At which pressure does the lattice parameter a of ZnCdO2 (R3m) come to 3.3900 Å, within 0.0050 Å? Calculations with PET-OMat-S in UPET 0.3.1 give the answer. Calculations are available only at the following settings: 0, 2, 4, 6 and 8 GPa.

We start at 6 GPa, which gives 3.3542 Å. Given that the value is too low and that pressure usually shortens the lattice parameters, the appropriate next setting is 4 GPa. It yields 3.3769 Å. Drawing a straight line through the last two results, we expect the target at about 2.8 GPa. The run at 2 GPa, the nearest setting we can use, gives 3.4009 Å. The search ends without a match. Between 2 GPa and 4 GPa the result crosses 3.3900 Å, yet both miss the tolerance. 2 GPa comes closest, giving 3.4009 Å. By linear interpolation, the target would be reached near 2.9 GPa.

The following table gathers the runs discussed above and keeps the order in which they were made.

```
pressure (GPa)   a (Å)
6               3.3542
4               3.3769
2               3.4009
```